Let's find which biaxial strain in the (0001) plane brings the strain normal to the plane of HfS2 (CdI2 type) to 0.39 %, within 0.08 %. The calculations use LDA in SIESTA 5.4.2. We can only run the calculation at a fixed set of settings, namely -2, -1, +1 and +2 %.

The first run, at +2 %, gives -0.81 %. The current value is too low. It is known that a crystal that is stretched in a plane usually gets thinner across it. Following that, the next setting is +1 %, with a result of -0.40 %.

A straight line through the last two results hits the target at roughly -0.9 %. The nearest setting to that is -1 %, which gives 0.41 %. That is within the tolerance, so the search ends here, after three runs.